For AlN (wurtzite), the biaxial strain in the (10-10) plane is varied until the minimum direct gap equals 6.37 eV within 0.01 eV. All runs use GLLB-SC in GPAW. A separate PBEsol relaxation preceded these calculations. The available settings are limited to -0.5, 0, +0.5 and +1 %.

At -0.5 %, the first result is 6.48 eV. An extreme setting was used first and produced a result above the target. Only one side of the range is left to search. +0.5 % gave 6.39 eV. The step went the right way and fell short, so +1 % is tried next. It gives 6.34 eV. The search ends without a match. Between +0.5 % and +1 %, which are adjacent settings, the target of 6.37 eV is crossed, but neither result is within the tolerance. Closest: +0.5 %, giving 6.39 eV. By linear interpolation, the target would be reached at about +0.70 %.